## Finding a crystal with a given surface energy among films that contain tantalum

Our task is to find a crystal. It should have a surface energy of 2.46 J/m², within 0.07 J/m². The candidates are 14 films that contain tantalum, and we calculate them one by one with r2SCAN in the unnamed code. Before we start, let us look at what is known. Earlier calculations provide the mean nearest-neighbour distance of each candidate. The table lists them.

\begin{tabular}{lrrr}
\hline
candidate & crystal structure & film & mean nearest-neighbour distance (Å) \\
\hline
TaMoCN(11-20) & P-6m2 & 10.8 Å & 2.05 \\
Ta2N(10-11) & P-31m & 10.0 Å & 2.09 \\
Ta8W(100) & I4/mmm & 14.7 Å & 2.77 \\
TaNbAsP(100) & Imm2 & 6.7 Å & 2.48 \\
Zr2TaGe2(100) & P4/mbm & 6.9 Å & 2.69 \\
Ta2NbO6(10-10) & P-3m1 & 6.3 Å & 1.95 \\
TiTaSi2Ge2(100) & C2 & 4.2 Å & 2.52 \\
NaTaO3(11-20) & R3c & 11.0 Å & 1.98 \\
TaAlO4(010) & Pbcn & 16.9 Å & 1.85 \\
ZrTaC2(010) & C2/m & 8.0 Å & 2.18 \\
ScZrTaO6(100) & P4\_2nm & 9.6 Å & 1.96 \\
TaMoN(110) & P4/nmm & 6.5 Å & 2.15 \\
TaAlCo2(110) & Heusler & 6.2 Å & 2.49 \\
Ta8Co(110) & I4/mmm & 6.8 Å & 2.72 \\
\hline
\end{tabular}

For films that contain tantalum, a larger mean nearest-neighbour distance mostly goes with a higher surface energy. Earlier results show this. It helps us pick the next candidate.

The first candidate is Ta8W(100). Its surface energy comes out as 2.68 J/m². This result is too high. So we pick a crystal with a smaller mean nearest-neighbour distance. We choose Ta8Co(110), whose mean nearest-neighbour distance is 2.72 Å. It gives 2.76 J/m². The result for Ta8Co(110) is a surprise. It lies further from the target, although the mean nearest-neighbour distance suggested otherwise. The mean nearest-neighbour distance is not the only factor. The search continues. Since the value is above the target, a crystal with a smaller mean nearest-neighbour distance is chosen next. This is TiTaSi2Ge2(100), at 2.52 Å, and it gives 1.43 J/m². A straight line through the last two results puts the target at a mean nearest-neighbour distance of about 2.67 Å. Of the remaining candidates, Zr2TaGe2(100) comes nearest (2.69 Å), and it gives 2.46 J/m². That is a match. The crystal meets the target of 2.46 J/m², and the search ends after four runs.